**Reaching a target density in CaS (rock salt) by varying the pressure**

We want the pressure at which CaS (rock salt) has a density of 2.846 g/cm³. A deviation of up to 0.008 g/cm³ is acceptable. The calculations use PET-OMAD-S in UPET. Runs are available only at 0, 1, 2, 3 and 4 GPa.

At 0 GPa, the first run yields 2.681 g/cm³. At this point the value is too low. A known fact helps here: pressure raises the density. It points the search toward 2 GPa. The value for 2 GPa is 2.768 g/cm³.

Fitting a straight line to the last two runs gives about 3.8 GPa. So the next run is at 4 GPa. It gives 2.849 g/cm³. The result is close enough to 2.846 g/cm³. The search is complete after three runs.